We calculate the transverse speed of sound of 11 crystals of four elements one after another, with PBE in GPAW, until one lands within 0.10 km/s of 2.21 km/s. The following list shows the mean atomic mass, known for all candidates.

| candidate | mean atomic mass (u) |
|---|---|
| Sr2TiSnO6 (Fm-3m) | 43.78 |
| Cs2RbGaF6 (Fm-3m) | 53.50 |
| BaCuRuAs2 (I-4m2) | 90.36 |
| BaCaSn2O6 (Fm-3m) | 51.08 |
| Tl2SnAs2S6 (P-3) | 79.06 |
| SrTi2SnO6 (Fm-3m) | 39.81 |
| Ge3TeSeS (Cm) | 76.09 |
| BaZn2TeC (P3m1) | 81.54 |
| Cd4TeSe2S (P3m1) | 95.91 |
| Al2InSbAs2 (I-4m2) | 73.40 |
| CsCdIF2 (Pmmm) | 82.04 |

The choice follows a trend seen in earlier results for crystals of four elements. Those with a higher mean atomic mass mostly have a lower transverse speed of sound. The candidate BaCaSn2O6 goes first and gives 3.82 km/s. That is too high, so the next candidate has a higher mean atomic mass: BaZn2TeC, at 81.54 u. It gives 1.74 km/s. A straight line through the last two results puts the target at a mean atomic mass of about 74.66 u. Of the remaining candidates, Al2InSbAs2 comes closest (73.40 u) and gives 2.65 km/s. From a straight line through the last two points, the target falls at a mean atomic mass of about 77.34 u. We take Ge3TeSeS (76.09 u), the nearest one left, and get 1.99 km/s. No candidate is left to try in the range that matters. The rule guiding the search, together with the results so far, puts the mean atomic mass of the wanted crystal between 73.40 u and 76.09 u. The closest value so far is 1.99 km/s, for Ge3TeSeS. The search ends here.